To find which of 9 crystals of three elements has a bulk modulus of 39 GPa within 6 GPa, candidates are calculated singly with PBEsol in the unnamed code. Earlier calculations give the volume per atom for every candidate, as listed below.

| candidate | structure | volume per atom (Å³) |
|---|---|---|
| MgHg3S4 | P3m1 | 24.66 |
| LuB2C2 | P4/mbm | 9.47 |
| Zn3CdS4 | P-43m | 20.49 |
| NbIrRu2 | P4/mmm | 14.38 |
| Ca3SiTe | P-6m2 | 29.16 |
| Fe2SiGe3 | I4mm | 13.60 |
| ZnCdSe2 | R3m | 25.15 |
| Al2AsP | Pmn2_1 | 21.61 |
| ZnFeCo2 | Heusler | 11.03 |

The choice among crystals of three elements is guided by earlier results. Within crystals of three elements, a larger volume per atom mostly comes with a lower bulk modulus. Zn3CdS4 comes first and gives a bulk modulus of 74 GPa. Too high, so the search moves to a larger volume per atom. Al2AsP, with 21.61 Å³, gives 79 GPa. Contrary to the rule, Al2AsP leads away from the target. The volume per atom alone does not decide the outcome, and the search continues. Since the value is above the target, MgHg3S4 is chosen for its larger volume per atom of 24.66 Å³. Its result is 59 GPa. The last two results, joined by a straight line, point to a volume per atom of about 27.71 Å³. Ca3SiTe, at 29.16 Å³, is the closest left and gives 37 GPa. Ca3SiTe yields 37 GPa and ends the search after four runs.